A volume per atom of 33.68 Å³, within 0.05 Å³, was sought for CdTe (zinc blende) by varying the biaxial strain in the plane normal to [001]. All runs were performed with PBEsol in the unnamed plane-wave code. Only the values -2, -1.5, 0 and +3 % can be sampled in the calculations.

The calculation at 0 %, the first of the series, gave 34.15 Å³. The result up to this point was too high. This, together with the fact that stretching a crystal usually gives it more volume, led to −2 % being calculated next, and 33.68 Å³ was obtained. The value agrees with the target of 33.68 Å³ within the tolerance, and the search was therefore stopped after two runs.